The aim of this numerical experiment is to find the share of Se replaced by S at which the lattice parameter b of MoSe2 (R3m) reaches 3.172 Å, within 0.006 Å, using PBE+D3(BJ) calculations in GPAW. The setup permits computations at 0, 16.7, 66.7, 83.3 and 100 %, and no further settings are included in the series.

A first calculation at 0 % gives a value of 3.281 Å. With the first run placed at the outermost setting and its result above the target, every remaining candidate lies on one side. The next step is 16.7 %, and it gives 3.258 Å. A linear estimate based on the two latest runs puts the target near 79 %. Running at 83.3 %, the nearest available setting, we obtain 3.172 Å. With this value inside the tolerance, the search is complete after three runs.